The aim of this part is to find the share of As replaced by Sb at which the volume per atom of Al5GaAs6 (Pmm2) reaches 27.14 Å³, to within 0.30 Å³, using r2SCAN calculations in VASP. Only the settings 0, 33.3, 66.7, 83.3 and 100 % were available for the runs.

Starting at 83.3 %, the calculation returns 28.25 Å³. The result is above the target, but with only one run it is not clear in which direction to change the setting, so I ran a second calculation at 33.3 %, giving 24.88 Å³. A linear estimate from the last two runs puts the target near 67 %, so I chose the nearest available setting, 66.7 %, where the result is 27.08 Å³. Since this result lies within the tolerance, the search was complete after three runs.